For ScP (rock salt), what pressure gives a lattice parameter a of 5.20 Å within 0.01 Å? Calculations with r2SCAN, done in the unnamed code, will tell us. The calculations can only be run at the following settings: 0, 4, 8 and 16 GPa.

The first run, at 4 GPa, gives 5.25 Å. The result so far is too high. Since pressure usually shortens the lattice parameters, the next setting should lie on the side that corrects this, so we ran 16 GPa, which gave 5.10 Å. The last two runs define a straight line, and it meets the target at about 8.0 GPa. Since 8 GPa is the nearest setting we can use, we run there and find 5.20 Å. This meets the target within the tolerance, and the search stops here. All together, three runs were made.